Here the candidates are 15 films that contain indium, and the target is a band gap of 1.242 eV within 0.050 eV. We compute it with PBEsol in VASP 6.6.1 for one crystal at a time. Previous calculations have already given the mean nearest-neighbour distance of all candidates, summarised below.

| candidate | crystal structure | film | mean nearest-neighbour distance (Å) |
|---|---|---|---|
| Ga5InN6(10-10) | P31m | 9.7 Å | 1.9132 |
| LaInRh2Sb(100) | I4mm | 6.6 Å | 2.6209 |
| GaIn4Sb3As2(11-20) | R3m | 6.7 Å | 2.6767 |
| Ba3In2O6(101) | I4/mmm | 8.2 Å | 2.2340 |
| InAg3(111) | Cu3Au type | 4.8 Å | 2.9199 |
| InAlSb2(11-20) | R3m | 9.0 Å | 2.7037 |
| InNi2AuBi(11-20) | P3m1 | 6.5 Å | 2.5854 |
| In6Sb2AsP3(010) | Cm | 19.5 Å | 2.5937 |
| AlGaInN3(010) | Cm | 14.7 Å | 1.9221 |
| Ga5InAs6(10-10) | P31m | 12.1 Å | 2.4455 |
| GaIn2As3(100) | I-4m2 | 8.4 Å | 2.5388 |
| InSb2P3(11-20) | P-6m2 | 4.6 Å | 2.5716 |
| GaIn2Sb2As(010) | Imm2 | 19.9 Å | 2.6185 |
| AlInAsP(010) | Cc | 8.2 Å | 2.4206 |
| Ga2InAu2(0001) | – | 13 Å, Ga at the surface | 2.6183 |

In earlier work on films that contain indium, crystals with a larger mean nearest-neighbour distance mostly had a smaller band gap. We rely on this trend, within films that contain indium, to pick the next candidate.

For GaIn4Sb3As2(11-20), the first crystal we calculate, the band gap is 0.194 eV. With the value too low, the next choice is Ba3In2O6(101), which has a smaller mean nearest-neighbour distance of 2.2340 Å and gives 1.139 eV. The result is below target, so AlGaInN3(010), with a smaller mean nearest-neighbour distance of 1.9221 Å, is next. It gives 1.243 eV. This crystal matches the target of 1.242 eV, and the search ends after three runs.